For Ge2SnTe3 (P-3m1), the task is to find the biaxial strain in the (0001) plane at which the strain normal to the plane comes to 2.130 %, give or take 0.200 %. The runs were done with PET-OMat-S in UPET. Keep in mind that we can only run the calculations at -2, -1, +1 and +2 %, so the answer has to be one of those settings.

I started at -1 %, which gives 1.066 %. The current result is too low, and a crystal that is stretched in a plane usually gets thinner across it. Putting those two together, the next setting to try was -2 %. It gave 2.088 %. That is close enough to 2.130 %, so no further runs were needed.